Here the biaxial strain in the (0001) plane is varied until the calculated in-plane stress of NbAlN2 (P-3m1) lies within 1.000 GPa of 6.537 GPa. All runs use PBE in the unnamed plane-wave code. No runs can be made between the listed settings, which are -2.4, -1.2, +1.2 and +2.4 %.

A first calculation at −2.4 % yields −16.584 GPa. It is known that more stretching needs more tensile stress. With the value so far too low, the workflow continues on the side this indicates and calculates −1.2 %, which yields −7.849 GPa. Following a straight line through the previous two runs, the target should lie near +0.8 %. The nearest setting that can be used is +1.2 %, and it yields 7.018 GPa. Since the result falls inside the tolerance, the search is complete after three runs.